### Finding the pressure that gives LiRh2As (Heusler) a chosen maximum zone-centre phonon frequency without LO shift

Using r2SCAN in GPAW, we search for the pressure at which the maximum zone-centre phonon frequency without LO shift of LiRh2As (Heusler) comes to 470 cm⁻¹, allowing a deviation of 2 cm⁻¹. The calculations cover only the settings 0, 3, 6 and 12 GPa.

At 0 GPa, the starting point, the calculation yields 430 cm⁻¹. An extreme setting starts the search, and its result falls short of the target. This leaves candidates on one side only. Among them, 6 GPa comes next and gives 452 cm⁻¹. A straight line through the last two runs reaches the target at about 10.9 GPa. The nearest available setting is 12 GPa, and it gives 470 cm⁻¹. The result is close enough to the target of 470 cm⁻¹, so no further run is needed.